Screening crystals of four elements by effective electron mass

Among 12 crystals of four elements, we want one whose effective electron mass is 0.504 mₑ, within 0.020 mₑ. The effective electron mass comes from PBE calculations in SIESTA, one crystal at a time. The crystal structures were relaxed beforehand with another method, PBEsol. Earlier calculations provide one more number per candidate, the band gap. See the table.

```
candidate   structure  band gap (eV)
AlGa4As4P          Cm           1.18
ZrHf2Sn3N8         P1           1.19
Sc4GaInN6        C2/m           1.01
BaHf2PbO6          Pm           3.73
AlGa3In2N6       P31m           1.37
Sc2AlGaO6          Cm           2.86
Al2InSb2As       Imm2           0.90
Cd2SiGeO6          R3           2.03
ScGaHgO4          R3m           1.11
ZrSnPb2O6        I4mm           2.36
Lu2YAlO6         I4/m           3.00
KHf2BiO6        I-42m           2.32
```

We use a trend from earlier results. In crystals of four elements, a larger band gap usually comes with a larger effective electron mass.

The search begins with Cd2SiGeO6, which gives 0.231 mₑ.

The result is too low, so we go to a larger band gap. The next candidate is Lu2YAlO6 (band gap 3.00 eV). We get 0.369 mₑ.

Too low. We move to a larger band gap and choose BaHf2PbO6, whose band gap is 3.73 eV. The result is 0.819 mₑ.

We made three runs toward the target of 0.504 mₑ. None of them found the wanted crystal. By the search rule and these results, its band gap should be between 3.00 eV and 3.73 eV. There is no untried candidate in this range. The closest was Lu2YAlO6, with 0.369 mₑ.